Among 9 crystals that contain aluminium, I looked for one with a Young's modulus of 118.45 GPa, give or take 3.00 GPa. Each candidate was calculated separately with PBEsol in VASP 6.6.1.

From earlier calculations we already know the volume per atom of every candidate:

```
candidate          volume per atom (Å³)
Al3BSb2As2 (Amm2)                23.244
Al5As2P3 (I-4m2)                 21.415
BaAlSn (P-6m2)                   31.207
Al3Ga2BAs6 (P31m)                21.066
Al2NiO4 (spinel)                  9.387
Al4As3N (P-43m)                  18.938
Y3Al2InN6 (P31m)                 14.788
Al4Sb3P (Pmm2)                   26.823
Al2GaB3N6 (Cm)                    8.219
```

Looking at earlier results for crystals that contain aluminium, those with a larger volume per atom tend to have a lower Young's modulus. I used that to pick candidates. The first calculation is for BaAlSn. It gives 72.64 GPa. Too low means going to a smaller volume per atom. For Al4Sb3P (volume per atom 26.823 Å³) the result is 81.18 GPa. That's too low, so next is a crystal with a smaller volume per atom: Al3BSb2As2, at 23.244 Å³. It gives 94.93 GPa. A straight line through the last two results puts the target at a volume per atom of about 17.122 Å³. Of the candidates left, Al4As3N is closest (18.938 Å³), and it gives 117.59 GPa. It's within the tolerance, so this is the one. Total: four runs.